The aim is to find, among 12 crystals of space group Cmmm, one with a Debye temperature of 615 K, to within 20 K. The Debye temperature is calculated with MACE-MPA-0 in MACE, one candidate at a time.

The table sets out the mean nearest-neighbour distance of every candidate, as known from earlier calculations.

| candidate | mean nearest-neighbour distance (Å) |
|---|---|
| MnCo2Ni5 | 2.491 |
| Si3GeO8 | 1.791 |
| GePbO4 | 1.970 |
| SnPb3Te4 | 3.247 |
| VGaO4 | 1.910 |
| BiAsO4 | 1.947 |
| NbRuO4 | 2.033 |
| TaSeO | 2.239 |
| In3Ni2Au | 2.690 |
| Fe2CoNi9 | 2.496 |
| FeNiBi2 | 2.754 |
| Hf3TiC4 | 2.277 |

Earlier results for crystals of space group Cmmm show that those with a larger mean nearest-neighbour distance mostly have a lower Debye temperature, which guides the choice.

First comes In3Ni2Au. Its Debye temperature is 249 K. The result falls short, so a smaller mean nearest-neighbour distance is tried: NbRuO4, at 2.033 Å, gives 459 K. As the value is below the target, Si3GeO8 is chosen next for its smaller mean nearest-neighbour distance of 1.791 Å. It yields 1012 K. Drawing a straight line through the last two points gives a mean nearest-neighbour distance of roughly 1.965 Å. Nearest among the rest is GePbO4 (1.970 Å), yielding 448 K. A linear estimate from the last two results places the target near a mean nearest-neighbour distance of 1.917 Å. The closest remaining candidate is VGaO4, at 1.910 Å, which gives 622 K. That matches the target of 615 K within the tolerance, so this is the crystal looked for, found after five runs.